### Sr3Ti2SnO9 (P4/mmm): the uniaxial stress as a function of the strain along [100] under uniaxial stress

The aim is to find the strain along [100] under uniaxial stress at which Sr3Ti2SnO9 (P4/mmm) has a uniaxial stress of −5.50 GPa, to within 0.50 GPa. Each run uses rigid-ion Morse in LAMMPS. Calculations are available only at -2.4, -1.2, +1.2 and +2.4 %.

The first run, at +2.4 %, gives 4.31 GPa. The current result is too high, and more stretching needs more tensile stress. This points to −1.2 % as the next setting. The run there gives −2.56 GPa. By a linear estimate from the two most recent runs, the target lies at about −2.7 %. At −2.4 %, the nearest available setting, the result is −5.41 GPa. This meets the tolerance. The search is complete.